The question was which of 9 crystals that contain chromium would reach a Debye temperature of 548 K, to within 8 K. To answer it, the Debye temperature was calculated for one candidate after another with PET-OMat-S, using UPET 0.3.1.

The following table gives the volume per atom of the candidates, which had been calculated earlier.

| candidate | structure | volume per atom (Å³) |
|---|---|---|
| Zr2CrCN2 | P-3m1 | 11.28 |
| Hf2TiCrN4 | P2/m | 10.51 |
| CrW3 | Fm-3m | 15.12 |
| CrW3Mo2N6 | R3 | 9.84 |
| TiCr3N4 | Pm-3m | 8.99 |
| CrCo2Si | Heusler | 11.20 |
| Cr5Fe | Cmmm | 11.48 |
| Cr2WMoN4 | P3m1 | 9.30 |
| Ti2CrWC4 | R-3m | 9.85 |

Among crystals that contain chromium, a larger volume per atom had mostly come with a lower Debye temperature in earlier results, so this trend was followed when picking candidates. The first calculation was for TiCr3N4, and the result was 706 K. Since the result was above the target, I moved to a larger volume per atom and took Cr5Fe (11.48 Å³). This gave 545 K. This matched the target of 548 K, and the search was stopped.